Among 9 crystals that contain lutetium, a crystal with a minimum direct gap of 4.351 eV, within 0.090 eV, is sought. The candidates are calculated individually with rSCAN in VASP. The structures used here are those obtained from an earlier relaxation with PBE.

The table below gives the known mean atomic mass for every candidate.

```
candidate,structure,mean atomic mass (u)
NaLuO2,R-3m,57.5
Lu2GaInO6,P-6m2,63.0
LuAlO3,R3c,50.0
LuY3O6,R3,53.8
LaLuY2O6,Cm,58.8
LuTaN2F2,P-4m2,70.3
Lu2ZrS2N2,P-6m2,76.2
LuGaO3,I4/mcm,58.5
LaLuAl2O6,P4/mmm,46.4
```

In earlier results for crystals that contain lutetium, the mean atomic mass and the minimum direct gap mostly move in opposite directions, so that a higher mean atomic mass tends to accompany a smaller minimum direct gap. This informs the choice of candidate. Calculation begins with LuY3O6, which gives 5.008 eV. Being too high, the last result points to a higher mean atomic mass. LuGaO3, with 58.5 u, is calculated next and gives 4.353 eV. With this result inside the tolerance, the crystal is identified and the search stops.